Search for a target Fermi velocity among crystals of space group Pmmm

Calculations with optB88-vdW in SIESTA are used to identify, among 10 crystals of space group Pmmm, a crystal with a Fermi velocity of 2.83 ×10⁵ m/s, within 0.09 ×10⁵ m/s. Candidates are taken one at a time.

The candidates and their volumes per atom, taken from earlier calculations, are as follows.

```
candidate  volume per atom (Å³)
NbVSi2                   14.792
FeCoNiPt                 12.439
ZnNi2Re                  12.438
ZnFeNi2                  11.522
VCoSi2                   12.082
HfVSi2                   15.610
ZrVSi2                   15.884
ZnAgPt2                  15.752
TiZnNi2                  12.598
CoCuAgSn                 15.481
```

The choice was guided by a trend found in earlier results for crystals of space group Pmmm: where the volume per atom is larger, the Fermi velocity is mostly higher as well. The first calculation, for VCoSi2, yields a Fermi velocity of 2.22 ×10⁵ m/s. The result lies below the target, so FeCoNiPt, whose volume per atom is larger at 12.439 Å³, is calculated next. It yields 3.61 ×10⁵ m/s. From the last two results, a linear estimate gives a volume per atom of roughly 12.239 Å³. The nearest remaining candidate, ZnNi2Re, has 12.438 Å³ and gives 2.64 ×10⁵ m/s. Within the set of candidates, the search produced no match. According to the results and the rule governing the search, a volume per atom between 12.438 Å³ and 12.439 Å³ would be required. No untried candidate has a value in this interval. The result closest to it was 2.64 ×10⁵ m/s, for ZnNi2Re.